**Screening of crystals that contain hafnium for a target longitudinal speed of sound**

For 12 crystals that contain hafnium, the longitudinal speed of sound is computed one by one with MACE-MPA-0 using MACE 0.3.16, until a value of 2.590 km/s within 0.200 km/s is found. For each candidate, the volume per atom from earlier calculations is given in the table below.

```
candidate           volume per atom (Å³)
Hf2NbVO8 (C222)                     13.7
Hf4Ni7Ge6 (Im-3m)                   14.5
HfSnS4 (I-4)                        32.2
KLaHfO4 (P4/nmm)                    16.2
HfMo2N3 (P-3m1)                     10.8
HfZn2SnO6 (P2_1/c)                  11.5
HfTaO4 (R-3m)                       10.6
La4ZrHf2O12 (R-3)                   13.9
HfPtSn2Se8 (C2/m)                   26.9
HfNb2CN2 (I4mm)                     11.4
Hf2Ti2NbN5 (Imm2)                   10.8
Hf2TeS3 (Ima2)                      25.4
```

Earlier results for crystals that contain hafnium show that a larger volume per atom mostly goes with a lower longitudinal speed of sound. This is used to guide the choice of candidates. The first crystal calculated is HfMo2N3, with a longitudinal speed of sound of 6.844 km/s. As the value lies above the target, HfPtSn2Se8 is selected, having a larger volume per atom of 26.9 Å³. It gives 2.632 km/s. The crystal looked for is thus identified, its result matching the target of 2.590 km/s.